The question is at which pressure the volume per atom of Sc2Al2GaInN6 (C2) reaches 9.88 Å³, within 0.03 Å³, and PBEsol calculations in VASP are used to find it. Only 0, 4, 8 and 16 GPa are available as settings for the runs.

The search begins at 0 GPa, which gives 10.25 Å³. The value so far is too high, and since pressure lowers the volume per atom, the next setting to try is 4 GPa, which gives 10.07 Å³. A linear estimate from the last two results points to roughly 8.2 GPa. Running at 8 GPa, the nearest setting to that, gives 9.90 Å³. That meets the target within the tolerance, so we can stop here.